The question is which thickness of a film with (11-20) faces gives CdPbTeSe (P3m1) a minimum direct gap of 1.747 eV, within 0.040 eV. Runs at several settings with PBEsol in VASP 6.6.1 answer it. For reference, the available settings are 4.6, 6.9, 9.2 and 11.6 Å, and no others.

A first run is made at 4.6 Å. The result is 2.225 eV. A value above the target at the outermost setting leaves settings on one side only. The next, 9.2 Å, yields 1.566 eV. Since the runs at 4.6 Å and 9.2 Å bracket the target, we try 6.9 Å, which lies between them. The result is 1.752 eV. With this, the target of 1.747 eV is reached within the tolerance, and no further runs are needed.